Among 12 crystals that contain lanthanum, one with a formation energy of -0.618 eV/atom (tolerance 0.100 eV/atom) is sought. The formation energy is calculated candidate by candidate using PBE in Quantum ESPRESSO. The mean atomic mass of each candidate is already known and is listed below.

```json
[
  {"candidate": "LaSc2 (cubic Laves)", "mean atomic mass (u)": 76.27},
  {"candidate": "La2CoO4 (I4/mmm)", "mean atomic mass (u)": 57.25},
  {"candidate": "La2YTi3O9 (P-3m1)", "mean atomic mass (u)": 43.62},
  {"candidate": "LaYGa2O6 (P4/mmm)", "mean atomic mass (u)": 46.33},
  {"candidate": "LaYTi2O6 (P-3m1)", "mean atomic mass (u)": 41.95},
  {"candidate": "La2CdS4 (spinel)", "mean atomic mass (u)": 74.07},
  {"candidate": "LaCu2Sn2 (P4/nmm)", "mean atomic mass (u)": 100.68},
  {"candidate": "NaLaZrHfO6 (I-4)", "mean atomic mass (u)": 52.76},
  {"candidate": "KLaBr4 (R-3m)", "mean atomic mass (u)": 82.94},
  {"candidate": "LaYTa2O8 (P1)", "mean atomic mass (u)": 59.81},
  {"candidate": "La5ScO9 (P3m1)", "mean atomic mass (u)": 58.90},
  {"candidate": "LaZn2SnAs (P4/nmm)", "mean atomic mass (u)": 92.66}
]
```

Candidates are picked using a trend seen in earlier results for crystals that contain lanthanum, where a higher mean atomic mass mostly goes with a higher formation energy.

The search starts with La2YTi3O9, which gives -3.104 eV/atom. As the result is too low, the search moves to a higher mean atomic mass, choosing KLaBr4 (82.94 u). This gives -2.018 eV/atom. Since this lies below the target, the next candidate is LaCu2Sn2, with a higher mean atomic mass of 100.68 u. It gives -0.465 eV/atom. On a linear estimate, the target corresponds to a mean atomic mass near 98.93 u. Among the remaining crystals LaZn2SnAs is closest, at 92.66 u, and its result is -0.471 eV/atom. Search closed after four runs. On the evidence gathered, the wanted mean atomic mass should lie between 82.94 u and 92.66 u. None of the candidates not yet calculated falls in that window. Of those calculated, LaZn2SnAs came nearest, at -0.471 eV/atom.